## Tuning the lattice parameter a of ZnCdO2 (P3m1) by pressure

Using AM05 in SIESTA, I searched for the pressure at which ZnCdO2 (P3m1) has a lattice parameter a of 3.339 Å, within 0.010 Å. I can only run the calculation at the following settings: 0, 5, 10 and 20 GPa.

At 0 GPa, the first run gives 3.399 Å.

So far the value is too high. Since pressure usually shortens the lattice parameters, I moved to 5 GPa, which gives 3.344 Å. That result lies close enough to the target of 3.339 Å, and the search stops after two runs.